**Finding the pressure that gives Al5CoRh4 (P4/m) the wanted lattice parameter a**

This memo describes a search for the pressure at which Al5CoRh4 (P4/m) has a lattice parameter a of 6.53 Å, within 0.01 Å. Each run is a calculation with PBEsol in VASP. The available settings are limited to 0, 5, 10 and 20 GPa, and no runs are possible between or beyond them.

Starting at 0 GPa, the calculation gives 6.58 Å. The value so far is too high. Since pressure usually shortens the lattice parameters, the next run moves to 5 GPa, which gives 6.53 Å. That is within the accepted range of the target, so the search finishes here.